At which uniaxial strain along z does the pressure of ZnO (wurtzite) reach -2.22 GPa, within 0.10 GPa? This is answered with PBE calculations in the unnamed plane-wave code. Runs are available only at +0.6, +1.8, +2.4 and +3 %.

At +2.4 % the result is -2.93 GPa. Current result: too low. Because stretching a crystal lowers the pressure in it, the search moves to +1.8 %. Result: -2.23 GPa. The result lies within tolerance. Total: two runs.